This search looks among 15 crystals that contain silver for a bulk modulus of 46 GPa within 5 GPa. Candidates are taken one by one, and each is calculated with PBEsol in VASP.

The following table collects the formation energy of the candidates, as obtained in earlier calculations.

| candidate | structure | formation energy (eV/atom) |
|---|---|---|
| TiAlAg | P3m1 | -0.0752 |
| Cs2TiAg2Te4 | P4_2/mcm | -0.7179 |
| Mg4AgAu3 | Im-3m | -0.5217 |
| AlAgSi | P4/nmm | 0.1456 |
| BeAg2SnS4 | I-42m | -0.4234 |
| Ag3Ir | Cu3Au type | 0.4147 |
| Ag2WO4 | spinel | -1.2136 |
| Ag2Se | antifluorite | 0.0105 |
| Ag3IO | Pm-3m | -0.0913 |
| AgPt | P4/mmm | 0.0580 |
| AlInAg2Te4 | I-4 | -0.2580 |
| MgAg6Cl8 | Fm-3m | -0.7172 |
| NiAg | P4/mmm | 0.2768 |
| Mg4Ni3AgSb4 | P-43m | -0.3856 |
| LaAgSb2 | P4/nmm | -0.7774 |

Among crystals that contain silver, a higher formation energy has mostly gone with a higher bulk modulus in earlier results. This guides which candidate to try next.

BeAg2SnS4 is the first candidate. Its result is 70 GPa. Since the result is above the target, the next candidate should have a lower formation energy. We choose Cs2TiAg2Te4 (-0.7179 eV/atom), which gives 22 GPa. A linear estimate from the last two results places the target near a formation energy of -0.5706 eV/atom. The nearest remaining candidate is Mg4AgAu3 (-0.5217 eV/atom), which yields 89 GPa. From a straight line through the two most recent results, the target corresponds to a formation energy of about -0.6476 eV/atom. The closest remaining crystal is MgAg6Cl8 (-0.7172 eV/atom), with a result of 47 GPa. This crystal meets the target within the tolerance, and no further candidates need to be checked.